# Crystals of space group P-3m1 and their mean nearest-neighbour distances: finding a match

Let's find which of 13 crystals of space group P-3m1 reaches a mean nearest-neighbour distance of 2.889 Å, within 0.040 Å. The mean nearest-neighbour distance of each candidate comes from r2SCAN+rVV10 in VASP, one at a time.

Here's the mean atomic mass of each candidate, known before we start.

```
candidate,mean atomic mass (u)
BSbN2,40
CoNi2Si6,38
PtWS4,85
K2PtC2,59
Ga4GeTe6S,96
FeH2O2,18
BSe,45
Ge2As2Te5,104
K2Al2Sb2O7,38
BaGa2H2,56
TiTaSe4,91
Lu2Ge2O5,64
SnSeS,77
```

Among crystals of space group P-3m1, a higher mean atomic mass has mostly gone with a larger mean nearest-neighbour distance in earlier results, so we can use the mean atomic mass as a guide. We start with CoNi2Si6, and its mean nearest-neighbour distance comes out at 2.287 Å. Too low. We go to a higher mean atomic mass and take SnSeS, whose mean atomic mass is 77 u. That gives 2.627 Å. The result is below the target, so we pick a crystal with a higher mean atomic mass, namely TiTaSe4 at 91 u, and get 2.573 Å. The rule of thumb doesn't hold for TiTaSe4: the result got further from the target, so other things matter besides the mean atomic mass. Since that's too low, we look for a higher mean atomic mass. For Ge2As2Te5 the mean atomic mass is 104 u, and the result is 2.888 Å. Since the result is within the tolerance of the target value, this is the crystal we wanted.